### Density of FeNiB2 (I-4m2) as a function of biaxial strain in the (100) plane

The density of FeNiB2 (I-4m2) was to be brought to 6.869 g/cm³, within 0.010 g/cm³, by choice of the biaxial strain in the (100) plane. The runs used PBE in VASP. Only the settings 0, +1.2, +2.4 and +3.6 % were available for the runs.

A first run at 0 % gave 7.037 g/cm³. So far the value had been too high. It is known that stretching a crystal usually lowers its density. On that basis +2.4 % was chosen next, and it gave 6.874 g/cm³. With this the target was reached within the tolerance. The search took two runs in total.